Search among 10 crystals that contain carbon for one with an elastic constant C12 of 176.69 GPa, with a tolerance of 5.00 GPa. The elastic constant C12 of each candidate is calculated in turn, with PBE in the unnamed code. The table below collects the formation energy of each candidate, known from previous calculations.

```
candidate	formation energy (eV/atom)
LiCdC12 (P6/mmm)	-0.0781
TiNb3C2N2 (P-6m2)	-0.9413
Na4Mg2CS2 (P4/mmm)	-0.1664
TiTa2NbC4 (R3m)	-0.7308
TaCrC2 (P4/mmm)	-0.2219
Si9C (I-4m2)	0.1658
TaSiC2 (P6_3mc)	0.0662
Ta5W2C7 (R-3m)	-0.4062
WMoC (I-4m2)	-0.0783
GeSn3C2 (I-4m2)	0.7124
```

For crystals that contain carbon, past results show a higher formation energy usually together with a lower elastic constant C12. Candidates are picked accordingly.

For TiTa2NbC4, the first candidate, the calculated elastic constant C12 is 147.32 GPa.

Since this falls short, a candidate with a lower formation energy is chosen: TiNb3C2N2 (−0.9413 eV/atom), which returns 172.72 GPa.

Found it. This crystal meets the tolerance after two runs.